## Search among films with (001) faces for a crystal with the wanted ionisation energy

Among 11 films with (001) faces, we look for one whose ionisation energy equals 7.337 eV, within 0.100 eV, calculating one candidate after another with PBE+rVV10L in VASP. Before these calculations, we relax all crystal structures with PBE.

For each candidate, earlier calculations supply the band gap, shown in the table that follows.

```
candidate      crystal structure                    film  band gap (eV)
TlBr(001)              rock salt                  16.9 Å            2.4
MgZnCdO3(001)                  –  9 Å, Cd at the surface            0.2
HfSnO4(001)                 P2/c                  10.6 Å            2.1
CaMgZnO3(001)                  –  9 Å, Ca at the surface            1.2
LuTaO4(001)                 P2/c                  10.5 Å            3.5
Ge(001)                 P4_32_12         8.9 Å, H-capped            1.3
Mg2ZnO3(001)                   –  9 Å, Mg at the surface            1.2
ZrSiO4(001)               I4_1/a                   8.0 Å            4.0
TiO2(001)                   Pnma                   9.1 Å            2.4
LuN(001)               rock salt                   9.5 Å            0.3
MgTiN2(001)                 Pnma                  10.7 Å            1.2
```

The choice follows a trend in earlier results for films with (001) faces: where the band gap is larger, the ionisation energy is mostly higher as well.

The search begins with Mg2ZnO3(001). Its ionisation energy comes out at 4.439 eV. This is too low, so the next candidate has a larger band gap: LuTaO4(001), at 3.5 eV. It gives 6.582 eV. Since the value is too low, the next choice is ZrSiO4(001), with a larger band gap of 4.0 eV. The calculation returns 7.399 eV. With this result, the crystal matches the target, and the search finishes.